The aim is to find, among 13 crystals that contain aluminium, a crystal whose band gap is 0.918 eV to within 0.100 eV. The band gap was computed with vdW-DF-C09 in SIESTA, one candidate at a time. All structures were taken from an earlier relaxation with PBEsol.

The following table gives the known mean atomic mass of each candidate.

| candidate | structure | mean atomic mass (u) |
|---|---|---|
| Al8Co3Cu3Pt2 | Pmm2 | 60.84 |
| Li3Al2GaO6 | C2/m | 20.04 |
| AlInAs2 | Pmc2_1 | 72.91 |
| TaAlO4 | Cmc2_1 | 45.32 |
| ScAlB2N4 | R3m | 18.70 |
| Nb6AlPt | P-4m2 | 97.44 |
| ScAl4Ni3 | Im-3m | 41.12 |
| Al5GaAs6 | P31m | 54.51 |
| YScAlN3 | Imm2 | 33.81 |
| ScAlInN3 | C2/m | 38.13 |
| NbAl6W | C2/m | 54.83 |
| ZnAl5O8 | F-43m | 23.45 |
| Al7GaN8 | P4/mmm | 23.17 |

In earlier results for crystals that contain aluminium, the mean atomic mass and the band gap mostly move in opposite directions, so that a higher mean atomic mass goes with a smaller band gap. We use this to pick candidates. A first calculation for ScAlInN3 gives 1.932 eV. Too high a value calls for a higher mean atomic mass. The next candidate is Al5GaAs6, at 54.51 u, and it gives 1.389 eV. From the last two results, a straight line suggests a mean atomic mass of about 68.72 u. The nearest candidate still available is AlInAs2, with 72.91 u, and its result is 0.853 eV. With this result, the crystal is identified after three runs.